Finding a desired maximum zone-centre phonon frequency without LO shift among crystals of space group Pmm2

The goal is a maximum zone-centre phonon frequency without LO shift of 409.18 cm⁻¹, within 20.00 cm⁻¹. We test 9 crystals of space group Pmm2 one by one, using SevenNet-l3i5 in SevenNet. The mean atomic mass is known for every candidate. It is listed below.

| candidate | mean atomic mass (u) |
|---|---|
| Au3Pd3Sn2 | 143.45 |
| GaCu6Ge | 65.45 |
| BaZrSnPbO6 | 65.05 |
| Pt4PbBi2Sb | 190.91 |
| CsGaTeSe | 102.30 |
| Zr3NbO8 | 41.21 |
| Sr2TiSnO6 | 43.78 |
| Ba2TiSnO6 | 53.72 |
| ZrHf2Pb3O9 | 80.92 |

The choice follows a trend from earlier results for crystals of space group Pmm2: where the mean atomic mass is higher, the maximum zone-centre phonon frequency without LO shift is mostly lower.

First, BaZrSnPbO6: the maximum zone-centre phonon frequency without LO shift is 725.05 cm⁻¹. Since the value is too high, we try Au3Pd3Sn2. Its mean atomic mass of 143.45 u is higher. The result is 152.03 cm⁻¹. A straight line gives about 108.27 u for the mean atomic mass. Among the remaining crystals, CsGaTeSe (102.30 u) is nearest. The result is 212.88 cm⁻¹. Since this is too low, a crystal with a lower mean atomic mass is taken next: GaCu6Ge, with a mean atomic mass of 65.45 u, which gives 230.37 cm⁻¹. We report a negative result. Based on the data and the selection rule, the sought crystal should have a mean atomic mass from 65.05 u to 65.45 u. The remaining candidates all lie outside this interval. GaCu6Ge came closest, with 230.37 cm⁻¹.